The search concerned TiNbAl6 (C2/m): at which biaxial strain in the (100) plane would its density be 4.044 g/cm³, within 0.010 g/cm³? It was carried out with MACE-MPA-0 in MACE 0.3.16. Calculations could be performed at -2, -1, 0, +1 and +2 %, and at these settings alone.

A first run was made at +2 %. It gave 3.929 g/cm³. Because stretching a crystal usually lowers its density, and the value up to this point was too low, 0 % was taken as the next setting. It yielded 4.051 g/cm³. This result met the target of 4.044 g/cm³ within the tolerance, which ended the search after two runs. Exactly 4.044 g/cm³ would have required a setting of about +0.11 %, as interpolated between the runs.